Goal: among 12 crystals that contain carbon, find one whose density is 5.9 g/cm³ within 0.1 g/cm³. Calculations use GFN1-xTB in tblite, one crystal at a time.

Known values of the mean atomic mass for the candidates:

| candidate | structure | mean atomic mass (u) |
|---|---|---|
| SiGeC | Cm | 38 |
| Si4SnC5 | P3m1 | 29 |
| SiC | P-6m2 | 20 |
| Ti2CN | C2/m | 30 |
| TaSi5C6 | Pm | 33 |
| Ti2VCN2 | C2 | 31 |
| Si6GeC7 | I-4m2 | 23 |
| Ge3SnC4 | C2/m | 48 |
| Si3PbC4 | Amm2 | 42 |
| Si7Ge2SnC2 | Cm | 40 |
| Si3PbC4 | P3m1 | 42 |
| Ti2CN | Cmmm | 30 |

Among crystals that contain carbon, mean atomic mass and density mostly rise together: a higher mean atomic mass tends to mean a higher density. This guides our choice.

We calculate Si4SnC5 first and get 4.2 g/cm³. Too low. Next is Si3PbC4 (Amm2), whose mean atomic mass is higher, at 42 u. The result is 5.6 g/cm³. That falls short. A higher mean atomic mass should help, so we take Ge3SnC4 with 48 u. It yields 6.0 g/cm³. That is the crystal we were after. The search ends.